In this part I wanted to find out at which biaxial strain in the (010) plane the mean nearest-neighbour distance of WPN3 (Amm2) reaches 1.7084 Å, within 0.0008 Å. To answer this I ran calculations with PET-OMAD-S in UPET 0.3.1. The settings available to me were -1, 0, +1 and +2 %, and no others.

I began with a run at 0 %, which gave 1.7129 Å. Because stretching a crystal usually moves its atoms apart, and my value was too high, I tried −1 % next and obtained 1.7082 Å. Since this lies within the tolerance, I took it as the final result and stopped. Between the runs, the value should pass exactly 1.7084 Å at about −0.96 %, according to an interpolation.